Matching a wanted formation energy among crystals of space group P3m1 that contain chromium

I had 10 crystals of space group P3m1 that contain chromium and wanted one with a formation energy of 0.15 eV/atom, give or take 0.02 eV/atom. Using r2SCAN in the unnamed plane-wave code, I calculated the formation energy for one candidate after another.

Earlier calculations already give the volume per atom of each candidate, and I have collected them in the table below.

| candidate | volume per atom (Å³) |
|---|---|
| Ta3NbCr8 | 13.7 |
| TiCrSiC3 | 11.5 |
| TaCr3CN3 | 8.9 |
| CrW2MoN4 | 9.6 |
| HfCrCN | 10.2 |
| TaCrMoC3 | 10.2 |
| TaNb3Cr8 | 13.8 |
| NbCrMo | 15.0 |
| NbCrW2N4 | 9.8 |
| NbCr2CN2 | 9.1 |

In earlier results for crystals of space group P3m1 that contain chromium, a larger volume per atom is mostly paired with a higher formation energy. I used that pattern to decide which candidate to try.

The first candidate is TiCrSiC3, and its formation energy comes out as -0.02 eV/atom.

Since the value is too low, I chose Ta3NbCr8, with a volume per atom of 13.7 Å³, which is larger. The result is 0.09 eV/atom.

The linear estimate from the last two results is a volume per atom of about 14.9 Å³. NbCrMo, with 15.0 Å³, is nearest among those left and gives 0.16 eV/atom.

That meets the target of 0.15 eV/atom, so this crystal is the one.